**Finding the pressure that gives TaRuPb2O6 (P4/mmm) a chosen maximum atomic spin moment**

This example asks at which pressure the maximum atomic spin moment of TaRuPb2O6 (P4/mmm) equals 0.511 μB, to within 0.006 μB. We answer it by calculations in Quantum ESPRESSO with PBEsol. Calculations are available only at the following settings: 0, 5, 10 and 15 GPa.

The search begins at 0 GPa, where the result is 0.552 μB. Since the first run already sat at one end of the range of settings and its value was too high, the remaining candidates all lie on one side of it. Of these, 10 GPa comes next, and it gives 0.466 μB. A straight line through the last two runs reaches the target at about 4.8 GPa. The nearest available setting is 5 GPa, which gives 0.511 μB. With this, the target of 0.511 μB is met within the tolerance, and the search is complete.